**Searching among crystals of space group Pm that contain selenium for a wanted band gap**

Which of 10 crystals of space group Pm that contain selenium has a band gap of 0.656 eV, within 0.030 eV? We calculate the band gap with LDA in GPAW 26.7.0, one candidate at a time. Before these calculations, the crystal structures had been relaxed with a different method, PBEsol. Here is the mean atomic mass of each candidate, known before the search begins.

| candidate | mean atomic mass (u) |
|---|---|
| Mg2Cd2HgSe4S | 82.2 |
| Pb6Te2Se3S | 147.3 |
| GeSnSe2 | 87.3 |
| ZnCdSeS | 72.2 |
| Zn8Cd2TeSeS8 | 60.5 |
| Ge2BiSb3Se8 | 96.5 |
| Zr3HfSe8 | 90.3 |
| Zn2Hg4Te3Se3 | 129.4 |
| Mg2Zn2Te3Se | 80.1 |
| Cd2SeS | 84.0 |

Earlier results tell us something helpful about crystals of space group Pm that contain selenium: those with a higher mean atomic mass mostly have a smaller band gap. We let this guide the search.

1. To begin, we take Zn2Hg4Te3Se3, which gives 0.000 eV.
2. Too low. The next candidate should have a lower mean atomic mass, so we take ZnCdSeS, at 72.2 u, and get 0.804 eV.
3. A linear estimate from the last two results suggests a mean atomic mass of about 82.7 u. Among the crystals still left, Mg2Cd2HgSe4S is nearest, at 82.2 u. Its result is 0.321 eV.
4. From a linear estimate through the last two points, the target lay near a mean atomic mass of 75.3 u. The nearest candidate left was Mg2Zn2Te3Se, with 80.1 u. Its result was 0.648 eV.

This is within the tolerance of the target, so this crystal is the one we were looking for.